## A worked search: defect formation energy across sodium vacancies

Which of 12 sodium vacancies has a defect formation energy of 1.185 eV, to within 0.200 eV? We calculate the defect formation energy for one candidate at a time, using SevenNet-0 in SevenNet. Earlier calculations give the outward shift of the neighbours for every candidate, as shown here.

| candidate | crystal structure | defect | mean outward shift of neighbours (Å) |
|---|---|---|---|
| Na4Li2MnCl8 | I4/mmm | Na vacancy, cell of 29 atoms | 0.014 |
| Na6BrClO2 | Fm-3m | Na vacancy, cell of 39 atoms | 0.118 |
| NaPt2 | cubic Laves | Na vacancy, cell of 23 atoms | −0.030 |
| Na6CuAuO4 | Cmmm | Na vacancy (site 3 of 4), cell of 47 atoms | 0.150 |
| NaLaSeO | R3m | Na vacancy, cell of 27 atoms | 0.051 |
| Na6GeSe | P-6m2 | Na vacancy (3-fold site), cell of 23 atoms | −0.075 |
| Na5AgF6 | P2/m | Na vacancy (site 3 of 3), cell of 23 atoms | 0.132 |
| NaRhO2 | R-3m | Na vacancy, cell of 27 atoms | 0.064 |
| NaCd3 | Fm-3m | Na vacancy, cell of 31 atoms | −0.379 |
| NaScO2 | R-3m | Na vacancy, cell of 27 atoms | 0.068 |
| Na4LiF5 | R-3m | Na vacancy (site 1 of 2), cell of 29 atoms | 0.162 |
| CsNaH2O2 | Pm | Na vacancy, cell of 47 atoms | 1.248 |

In earlier results for sodium vacancies, the outward shift of the neighbours and the defect formation energy mostly rise together, with a larger outward shift of the neighbours going with a higher defect formation energy. This tells us which candidate to pick. The first candidate is the Na vacancy in Na6BrClO2. Its defect formation energy comes out as 2.163 eV. Too high. Following the rule of thumb, we move to a smaller outward shift of the neighbours and try the Na vacancy in Na6GeSe (−0.075 Å), which gives −0.044 eV. A linear estimate from the last two results suggests an outward shift of the neighbours of about 0.032 Å. Among those left, the Na vacancy in Na4Li2MnCl8 is nearest at 0.014 Å. Its result is 2.933 eV. The result is above the target, so the next candidate should have a smaller outward shift of the neighbours. We choose the Na vacancy in NaPt2, with −0.030 Å, and get 1.118 eV. This is within the tolerance, so this crystal is the one we were looking for.